We want a crystal with a minimum direct gap of 4.03 eV, within 0.10 eV, from a list of 14 crystals that contain gallium. Method: HSE06@PBE, program: GPAW, one candidate per run. The structures used here were relaxed with PBEsol first.

Known mean atomic mass values for the candidates:

```
candidate,mean atomic mass (u)
YGaO3 (P3m1),41
BaGaGeH (P3m1),70
AlGaBP3 (P3m1),33
GaAl3N4 (P3m1),26
Zn2GaInO5 (P6_3/mmc),44
Ga2HgSe4 (I-4),94
GaInTeS (Pmn2_1),86
Al3GaSb4 (I-42m),80
GaAuS3 (Cc),73
Al2GaInN4 (Pm),37
Al5GaSb6 (P31m),78
AlGaInB5N8 (Pm),24
Ga3InB2P6 (P3m1),44
Al2Ga3Sb3P2 (Imm2),69
```

Earlier results for crystals that contain gallium show that those with a higher mean atomic mass mostly have a smaller minimum direct gap, which helps pick the next candidate.

Run 1 is Al2Ga3Sb3P2, and the minimum direct gap comes out as 1.01 eV.

That falls short. Trying a lower mean atomic mass with AlGaInB5N8 (24 u) gives 3.98 eV.

So this crystal is the one the search was after. Done after two runs.